The aim is to find the strain along [100] under uniaxial stress at which MgGeO3 (C2/m) has a volume per atom of 11.26 Å³, within 0.01 Å³. Each run is a PBE calculation in the unnamed plane-wave code. No settings other than -0.75, 0, +0.75 and +1.5 % can be run.

A first calculation at 0 % yields 11.31 Å³. The result so far is too high, and stretching a crystal usually gives it more volume. This points to -0.75 %. Result: 11.26 Å³. That meets the target of 11.26 Å³. Search complete.